### Searching crystals that contain gallium for a wanted band gap

Goal: a band gap of 4.432 eV, within 0.090 eV, among 11 crystals that contain gallium. Method: r2SCAN in VASP, applied to one candidate after another. The geometries come from an earlier relaxation with PBE. We already know the mean atomic mass of every candidate. It is listed below:

| candidate | structure | mean atomic mass (u) |
|---|---|---|
| Al2Ga3In3Sb8 | P3m1 | 98.85 |
| GaCu6Sn | P-6m2 | 71.21 |
| AlGaO3 | R32 | 28.94 |
| Ga3In4As7 | R3m | 85.21 |
| AlGaSbAs | Pmm2 | 73.35 |
| Ga2In2Sb2AsP | P1 | 89.81 |
| Al2Ga3In3N8 | P3m1 | 44.98 |
| Al6GaAs7 | R3m | 54.00 |
| GaAlAs2 | Cm | 61.64 |
| AlGa2InSb4 | Pm | 96.04 |
| YAlGa4N6 | P3m1 | 39.90 |

For crystals that contain gallium, mean atomic mass and band gap tend to move in opposite directions. A higher mean atomic mass mostly means a smaller band gap. This trend steers the search.

First candidate: Ga2In2Sb2AsP, with a band gap of 0.179 eV. Below the target, so we move to a lower mean atomic mass. AlGaO3 (28.94 u) yields 4.479 eV. This is the crystal we were looking for. Its result matches the target, 4.432 eV.